We search 13 films with (010) faces for an ionisation energy of 5.04 eV, within 0.10 eV, calculating one candidate at a time with PBE in VASP 6.6.1. Earlier calculations provide the mean nearest-neighbour distance for each of the candidates, which we collect in the table below.

| candidate | crystal structure | film | mean nearest-neighbour distance (Å) |
|---|---|---|---|
| Al4AsP3(010) | Cm | 9.8 Å | 2.368 |
| GeSnO4(010) | P2_1/c | 7.0 Å | 1.905 |
| Ta2O5(010) | Cmmm | 19.7 Å | 1.945 |
| Mg3Zn3Se5S(010) | Cm | 12.3 Å | 2.453 |
| Bi3SbTe5Se(010) | Cm | 8.6 Å | 2.834 |
| Ge2N2O(010) | Cmc2_1 | 5.8 Å | 1.772 |
| Li2TaNbO6(010) | Amm2 | 13.3 Å | 1.898 |
| SnPb2SeS2(010) | Cm | 6.4 Å | 2.662 |
| Al2GaAs2P(010) | Imm2 | 18.0 Å | 2.413 |
| Ga3SbAs2(010) | Imm2 | 6.3 Å | 2.525 |
| MgZnCd2Te4(010) | Cm | 6.9 Å | 2.727 |
| Ga4As3P(010) | Cm | 4.0 Å | 2.380 |
| BiSI(010) | Pnma | 8.3 Å | 2.707 |

For films with (010) faces, earlier results indicate that the mean nearest-neighbour distance and the ionisation energy mostly move in opposite directions, with a larger mean nearest-neighbour distance going with a lower ionisation energy. We let this guide the search. The first candidate is Al2GaAs2P(010), whose ionisation energy comes out at 5.25 eV. The value is too high. A larger mean nearest-neighbour distance should help, so we take Mg3Zn3Se5S(010), whose mean nearest-neighbour distance is 2.453 Å, and obtain 6.00 eV. With Mg3Zn3Se5S(010), the value moved away from the target instead of towards it, which shows that the mean nearest-neighbour distance is not the only factor. We continue the search. Since the result is above the target, we turn to a crystal with a larger mean nearest-neighbour distance, namely MgZnCd2Te4(010) (2.727 Å). It gives 5.37 eV. Since the result is above the target, we turn to a crystal with a larger mean nearest-neighbour distance, namely Bi3SbTe5Se(010) (2.834 Å). It gives 4.99 eV. This crystal satisfies the target of 5.04 eV, which ends the search.